### AlRu (CsCl type): setting the volume per atom through the choice of pressure

Which pressure brings the volume per atom of AlRu (CsCl type) to 12.82 Å³, within 0.04 Å³? Calculations with PET-OMat-S in UPET 0.3.1 can answer this. Calculations can only be run at the following settings: 0, 3, 6 and 12 GPa.

At 0 GPa, the calculation gives 13.57 Å³. Because pressure lowers the volume per atom, and the current value is too high, the appropriate next step is 3 GPa. The run there gives 13.37 Å³. A straight line through the last two runs reaches the target at about 11.2 GPa. The nearest available setting is 12 GPa, which gave 12.84 Å³. The result is within the tolerance, which ends the search after three runs.

The table that follows lists each of the runs described above, in the order in which they were carried out.

\begin{tabular}{lr}
\hline
pressure (GPa) & volume per atom (Å³) \\
\hline
0 & 13.57 \\
3 & 13.37 \\
12 & 12.84 \\
\hline
\end{tabular}